**Selecting from crystals that contain lutetium by band gap**

This section searches 10 crystals that contain lutetium for one with a band gap of 3.8 eV, within 0.2 eV, calculating one candidate at a time with SCAN in VASP. Geometries come from an earlier relaxation with PBE.

The following table lists the known mean atomic mass of every candidate.

| candidate | mean atomic mass (u) |
|---|---|
| LaLu2YO6 (Pm) | 67.4 |
| La2LuAlO6 (Pm) | 57.6 |
| LaLu2FeO6 (Amm2) | 64.1 |
| La4Lu2ScAlO12 (Cm) | 58.5 |
| LuMn6Ge2Sn4 (P6/mmm) | 86.5 |
| Lu2CdHg (Heusler) | 165.7 |
| LuAl2BiO6 (R3) | 53.4 |
| LaLuTa2O8 (C2) | 67.0 |
| LuGa3O6 (R3) | 48.0 |
| LuYAl2O6 (R3) | 41.4 |

Guiding the choice is a trend seen in earlier results for crystals that contain lutetium: a higher mean atomic mass mostly goes with a smaller band gap. Starting with La2LuAlO6, the calculation gives 4.1 eV. Too high. Moving to a higher mean atomic mass, the next choice is LaLu2FeO6 (64.1 u), which yields 1.6 eV. For La4Lu2ScAlO12, chosen for its lower mean atomic mass of 58.5 u after a result that was too low, the calculation gives 3.9 eV. This is the crystal that was looked for, and the search ends here.